# Screening lead-doped crystals by maximum gap near the Fermi level

Which of these 14 lead-doped crystals has a maximum gap near the Fermi level of 0.42 eV, to within 0.07 eV? We find out by calculating candidates one after another with r2SCAN in the unnamed code.

Here is the distance to the site's neighbours of each candidate, taken from earlier calculations:

```
candidate   crystal structure                      defect  mean distance to neighbours (Å)
ScTaO4                   P2/c  Pb-doped, cell of 24 atoms                            2.288
ZnSnP2                  I-42d  Pb-doped, cell of 40 atoms                            2.603
Ga2Te5                   I4/m  Pb-doped, cell of 56 atoms                            2.996
Ga2S3                      Cc  Pb-doped, cell of 30 atoms                            2.679
Zn2GeSnAs4                I-4  Pb-doped, cell of 40 atoms                            2.690
Ca2NbBiO6                Amm2  Pb-doped, cell of 40 atoms                            2.584
AlGa2N3                P6_3mc  Pb-doped, cell of 36 atoms                            2.262
AlBN2                  Pmc2_1  Pb-doped, cell of 32 atoms                            2.177
Ga2Ag2TeS3                 C2  Pb-doped, cell of 32 atoms                            2.759
CuBC4N4                 P-43m  Pb-doped, cell of 40 atoms                            2.564
ZrP2S6                 P4_2/m  Pb-doped, cell of 36 atoms                            2.610
SrYCuSe3                 Cmcm  Pb-doped, cell of 36 atoms                            2.904
Si                       Cmcm  Pb-doped, cell of 60 atoms                            2.580
BaCuSi2P3              P2_1/m  Pb-doped, cell of 28 atoms                            2.634
```

Earlier work on lead-doped crystals gives a useful rule of thumb: larger distance to the site's neighbours, mostly smaller maximum gap near the Fermi level. That is what steers the next pick.

For the first candidate, Pb-doped AlGa2N3, the maximum gap near the Fermi level is 1.27 eV. Too high. Next is Pb-doped Si, whose distance to the site's neighbours is larger at 2.580 Å, and it gives 0.66 eV. A straight line through the last two results puts the target at a distance to the site's neighbours of about 2.705 Å. Of the crystals left, Pb-doped Zn2GeSnAs4 comes nearest, at 2.690 Å, and it gives 0.37 eV. The search is done, since this crystal is the match. Total: three runs.